Which of 10 crystals that contain oxygen has a minimum direct gap within 0.09 eV of 3.72 eV? Candidates are calculated one by one with PBE in the unnamed code. Earlier calculations give the formation energy for every candidate, as shown in the following table.

```
candidate   structure  formation energy (eV/atom)
Na2Hf2O5       P4/mmm                      −2.719
ScPb2BiO6       Fm-3m                      −1.545
LaAgSO          I-4m2                      −1.516
HfGeO4         I4_1md                      −2.426
Sn3Se2O4           C2                      −0.904
MgSnO3           C2/m                      −1.999
TiO2         P4_2/mnm                      −3.017
BaSrHfPbO6      F-43m                      −2.464
NaNbO3            R-3                      −2.519
La2Lu2Y2O9       P3m1                      −3.401
```

The candidates are crystals that contain oxygen. For such crystals that contain oxygen, earlier results link a higher formation energy with a smaller minimum direct gap in most cases. The choice relies on this link.

The search starts with TiO2, which gives 1.86 eV.

To bring the value up, La2Lu2Y2O9 is calculated next, with a lower formation energy of −3.401 eV/atom. It yields 3.75 eV.

The value falls inside the tolerance. This is the crystal the search was for.